The question considered here is which pressure gives KF (rock salt) a volume per atom of 15.6 Å³, to within 0.2 Å³. It is answered with r2SCAN calculations carried out in VASP 6.6.1. The set of settings at which calculations were possible is limited to 0, 2.5, 5, 7.5 and 10 GPa.

The first calculation, at 0 GPa, gives 18.8 Å³. At this stage the result is too high. It is known that pressure lowers the volume per atom, and the search therefore moves to 5 GPa. This setting gives 16.9 Å³. A straight line through the last two results reaches the target at about 8.4 GPa. The nearest available setting is 7.5 GPa, which gives 16.3 Å³. Drawing a straight line through the two most recent results suggests about 10.4 GPa. The run is therefore made at 10 GPa, the nearest available setting, and yields 15.7 Å³. This value meets the target of 15.6 Å³ within the tolerance, so no further runs are required.